The pressure at which InN (wurtzite) reaches a target Poisson's ratio

The aim was to find the pressure that brings the Poisson's ratio of InN (wurtzite) to 0.3361, within 0.0020. The calculations used PBEsol in VASP 6.6.1. Runs can be performed at 0, 1.5, 3 and 6 GPa, and at no other setting.

The initial run at 1.5 GPa resulted in 0.3328.

The value was too low, but one run cannot show the direction. We therefore ran a second calculation at 0 GPa and obtained 0.3237.

The last step went the wrong way, so the next run was at 3 GPa, on the other side. It gave 0.3414.

No available setting meets the tolerance. The results for 1.5 GPa and 3 GPa, two adjacent settings, lie on either side of 0.3361. The better of these is 1.5 GPa, giving 0.3328. Interpolating linearly between them, the target would be reached at about 2.1 GPa.